The target is a band gap of 1.93 eV for Ta2O5 (Cmmm), within 0.01 eV. The setting to vary is the strain along [010] under uniaxial stress. Each run uses PBEsol in SIESTA. We can run the calculation at -1.5, -0.75, 0, +0.75 and +1.5 % only.

The first run is at +0.75 %. It gives 2.02 eV. The result is too high. To find which way to go, the next run is at +1.5 %. It gives 2.05 eV. A linear estimate from the last two runs gives about −1.50 %. The closest setting we can use is −1.5 %. The result is 1.93 eV. 1.93 eV at −1.5 % meets the target. Done after three runs.